### Screening films with (110) faces for a target ionisation energy

The task is to find, among 15 films with (110) faces, a crystal whose ionisation energy is 6.75 eV to within 0.20 eV. The ionisation energy is computed with PBE in VASP 6.6.1, one crystal after another. Earlier calculations give the band gap of each candidate, as listed in the table below.

| candidate | crystal structure | film | band gap (eV) |
|---|---|---|---|
| TiSnO4(110) | I4_1md | 4.7 Å | 2.482 |
| SrCa2BiP(110) | – | 9 Å, Bi at the surface | 0.178 |
| Pb6SeS5(110) | P2/m | 3.7 Å | 0.716 |
| CdS(110) | zinc blende | 10.4 Å | 1.569 |
| GeSe2(110) | I-42d | 12.8 Å | 1.450 |
| GaP(110) | zinc blende | 13.6 Å | 1.034 |
| Ga2Ag2TeS3(110) | – | 8 Å, Te at the surface | 1.674 |
| HgSe(110) | zinc blende | 6.7 Å | 0.657 |
| Ge2N2O(110) | Imm2 | 11.8 Å | 1.673 |
| GdVO4(110) | I4_1/amd | 10.3 Å | 2.654 |
| NbNO(110) | I4_1md | 4.2 Å | 1.070 |
| NaLaO2(110) | I4_1/amd | 8.5 Å | 1.696 |
| CsRbSnBr6(110) | F-43m | 7.9 Å | 1.714 |
| InN(110) | zinc blende | 5.3 Å | 0.569 |
| RbKCl2(110) | – | 9 Å, Rb at the surface | 4.274 |

In earlier work on films with (110) faces, crystals with a larger band gap mostly had a higher ionisation energy. We rely on this trend, within films with (110) faces, to pick the next candidate.

The first calculation, for Ga2Ag2TeS3(110), gives 5.54 eV. With the value too low, the next choice is GdVO4(110), which has a larger band gap of 2.654 eV and gives 7.39 eV. A linear estimate from the last two points suggests a band gap near 2.315 eV. The closest remaining candidate is TiSnO4(110), at 2.482 eV, which gives 8.00 eV. The value for TiSnO4(110) departs from the target, contrary to the guide. The band gap is evidently not the only thing that matters, so we keep searching. We are above the target, so we go to NaLaO2(110), whose band gap of 1.696 eV is smaller. This gives 3.38 eV. As the value falls short of the target, the next candidate is chosen with a larger band gap. This is CsRbSnBr6(110) (1.714 eV), which yields 6.63 eV. The answer is CsRbSnBr6(110): its result, 6.63 eV, meets the target. In total, five runs were needed.